# The density of Nb2SnC (P6_3/mmc) as a function of pressure

At which pressure does the density of Nb2SnC (P6_3/mmc) reach 8.45 g/cm³, within 0.01 g/cm³? We answered this with calculations using PBEsol in the unnamed code. The available runs are restricted to 0, 0.3, 0.7, 1.5 and 3 GPa, and intermediate settings were not computed.

Starting at 0.3 GPa, we obtain 8.47 g/cm³.
The value so far is too high, and since pressure raises the density, the next run moved to 0 GPa, which gave 8.45 g/cm³.
The result falls within the tolerance, so no further runs are needed. In total the search took two runs.